# A screen of crystals that contain aluminium for a given maximum zone-centre phonon frequency without LO shift

This record asks which of 8 crystals that contain aluminium has a maximum zone-centre phonon frequency without LO shift of 343 cm⁻¹, to within 10 cm⁻¹. The maximum zone-centre phonon frequency without LO shift is calculated for one candidate at a time with PET-OMAD-S in UPET 0.3.1.

The mean atomic mass of each candidate is already known and is listed below.

```
candidate,structure,mean atomic mass (u)
Al2BiAs,R3m,84.47
Al2CdSe4,I-4,68.89
Al2Ga3AsN4,R3m,39.41
Al2AsP,F-43m,39.96
AlInBAs3,Imm2,62.90
Al3InAs4,R3m,61.93
Al5InN6,P31m,27.81
Al2BAsP2,Imm2,33.61
```

For crystals that contain aluminium, earlier results link a higher mean atomic mass to a lower maximum zone-centre phonon frequency without LO shift in most cases, so candidates were chosen with this in mind. Al2AsP is calculated first and gives 410 cm⁻¹. Too high. Moving to a higher mean atomic mass, the search takes Al3InAs4, at 61.93 u, which returns 367 cm⁻¹. On a linear estimate the target corresponds to a mean atomic mass of about 74.19 u. Among those left, Al2CdSe4 lies closest with 68.89 u. Its result is 367 cm⁻¹. As the result exceeds the target, the next candidate has a higher mean atomic mass. Al2BiAs (84.47 u) yields 338 cm⁻¹. That matches 343 cm⁻¹ closely enough, so the search stops after four runs.